Setting the share of Si replaced by Sn to obtain a target lattice parameter c for Si2GeN4 (R3m)

In this exercise we ask at which share of Si replaced by Sn the lattice parameter c of Si2GeN4 (R3m) reaches 14.21 Å, within 0.08 Å. We answer the question with PET-OMat-S calculations in UPET. The calculations in this exercise can only be run at the following settings: 0, 25, 50, 75 and 100 %.

A first run at 100 % gives a value of 15.35 Å. Since the first run already sat at an end of the range and came out too high, the search can only move the other way. 75 % gives 14.94 Å. A linear estimate from the last two runs puts the target at roughly 30 %. The nearest setting available is 25 %, which gives 14.15 Å. The value 14.15 Å at 25 % meets the target, so we stop here, having made three runs.